## Screening crystals of four elements for a required band gap

Using HSE06 in VASP, we calculate the band gap of 10 crystals of four elements one by one until we find a value within 0.20 eV of 4.73 eV. The structures used here were first relaxed with PBE. The tabulated values were then calculated on those fixed structures.

For each candidate the mean atomic mass is known in advance. The values are as follows.

| candidate | structure | mean atomic mass (u) |
|---|---|---|
| Y2TaNbO8 | Immm | 48 |
| RbKSn2I6 | P4/mmm | 112 |
| Ga2In4Sb3As3 | P-4m2 | 99 |
| Ge5Te3SeS | Cm | 86 |
| GaInAsN | R3m | 68 |
| YScInN3 | I4mm | 48 |
| Ca2ZrTiO6 | Pmm2 | 32 |
| FeRuBi2O6 | Cm | 67 |
| ZrHfTi2O8 | P422 | 41 |
| NaCuTe2H2 | Pccm | 57 |

In earlier results for crystals of four elements, candidates with a higher mean atomic mass mostly showed a smaller band gap. That trend guides the selection here.

First up is Ga2In4Sb3As3, with a calculated band gap of 0.00 eV.

Since the value is too low, the next choice is Ca2ZrTiO6, whose mean atomic mass of 32 u is lower. It yields 4.68 eV.

That result is within the tolerance, so this crystal is the one sought.